The Debye temperature as a selection criterion for crystals of space group R3m

Target: a Debye temperature of 344.75 K, within 10.00 K, among 12 crystals of space group R3m. Method: MACE-MPA-0+D3(BJ) in MACE, one candidate per run.

Earlier calculations give the volume per atom for every candidate, as the following table shows.

<table>
<tr><th>candidate</th><th>volume per atom (Å³)</th></tr>
<tr><td>Al2GaIn4P7</td><td>23.399</td></tr>
<tr><td>ScZnAlO4</td><td>11.379</td></tr>
<tr><td>MgZn3CdO5</td><td>12.890</td></tr>
<tr><td>ScAgPt3O8</td><td>12.495</td></tr>
<tr><td>MgZn3CdS5</td><td>21.130</td></tr>
<tr><td>Bi3Sb5</td><td>31.842</td></tr>
<tr><td>Li4Ga3InSe8</td><td>23.523</td></tr>
<tr><td>VCu3SeS3</td><td>19.280</td></tr>
<tr><td>MgZn3CdSe5</td><td>24.602</td></tr>
<tr><td>Hg4Te3Se</td><td>33.983</td></tr>
<tr><td>MgZn2CdO4</td><td>13.096</td></tr>
<tr><td>YSc2InN4</td><td>12.362</td></tr>
</table>

Earlier results for crystals of space group R3m show that those with a larger volume per atom mostly have a lower Debye temperature. This guides the choice of the next candidate. The first candidate is Bi3Sb5, with a Debye temperature of 123.75 K. Since the value is too low, the next crystal should have a smaller volume per atom. The choice is VCu3SeS3, at 19.280 Å³, and it yields 321.12 K. The result lies below the target, which points to a smaller volume per atom. The next candidate is MgZn2CdO4, with 13.096 Å³, and it gives 349.57 K. The result matches the target of 344.75 K within the tolerance, and this crystal is the one sought. The search ends after three runs.